Strain along [0001] under uniaxial stress as a control on the volume per atom of Be (hcp)

The task is to find the strain along [0001] under uniaxial stress at which Be (hcp) has a volume per atom of 7.99 Å³, to within 0.02 Å³. The calculations use optB88-vdW in VASP. The calculations can be set up for the following settings and no others: -2.4, -1.2, 0, +1.2 and +2.4 %.

At -1.2 %, the first calculation yields 7.86 Å³. The value so far is too low. Since stretching a crystal usually gives it more volume, the next run uses 0 %. It gives 7.94 Å³. The linear estimate from the last two runs is about +0.7 %. We use the closest setting, +1.2 %, and get 8.03 Å³. The settings 0 % and +1.2 % are neighbours, and the target of 7.99 Å³ lies between their results. Neither result is within the tolerance. The closest is +1.2 %, with 8.03 Å³. A straight line between the two results reaches the target at about +0.7 %.